**Maximum zone-centre phonon frequency without LO shift target across crystals of space group P6_3/mmc**

Search across 10 crystals of space group P6_3/mmc. Target maximum zone-centre phonon frequency without LO shift: 422.38 cm⁻¹ ± 20.00 cm⁻¹. Each candidate is run with CHGNet 0.3.0 in the chgnet package. Earlier calculations supply mean nearest-neighbour distance for all candidates, listed below.

| candidate | mean nearest-neighbour distance (Å) |
|---|---|
| Ge | 2.49 |
| LiNbS2 | 2.52 |
| NbC | 2.16 |
| AlCuO2 | 1.89 |
| CaGa2P2 | 2.53 |
| Ca | 3.91 |
| ZrBeSi | 2.40 |
| TaC | 2.15 |
| Al | 2.84 |
| Ti2InC | 2.36 |

Guide for the selection: in earlier results for crystals of space group P6_3/mmc, mean nearest-neighbour distances and maximum zone-centre phonon frequencies without LO shift mostly move in opposite directions.

Starting with Ge, the maximum zone-centre phonon frequency without LO shift comes out as 185.34 cm⁻¹. The result is below target, so AlCuO2, with a smaller mean nearest-neighbour distance of 1.89 Å, is next. It gives 701.54 cm⁻¹. The last two points, joined by a straight line, reach the target at mean nearest-neighbour distance ≈ 2.21 Å. Next NbC (2.16 Å): 571.08 cm⁻¹. This is too high, so a crystal with a larger mean nearest-neighbour distance comes next: ZrBeSi, whose mean nearest-neighbour distance is 2.40 Å. It gives 479.18 cm⁻¹. Search closed without a match. From the results so far and the selection rule, the wanted crystal should have a mean nearest-neighbour distance between 2.40 Å and 2.49 Å, but none of the untried candidates falls in that range. Closest result: 479.18 cm⁻¹ for ZrBeSi.